At which pressure does the density of LaAlO3 (Imma) come to 6.71 g/cm³, within 0.01 g/cm³? We answer this with PBEsol calculations in VASP. Runs are possible only at 0, 2, 4 and 8 GPa.

At 0 GPa, the first run gives 6.58 g/cm³.

So far the result is too low, and pressure raises the density. The search therefore moves to 2 GPa, giving 6.65 g/cm³.

A straight line through the last two runs reaches the target at about 3.7 GPa. The nearest available setting, 4 GPa, gives 6.71 g/cm³.

This is within tolerance of the target, so the search ends.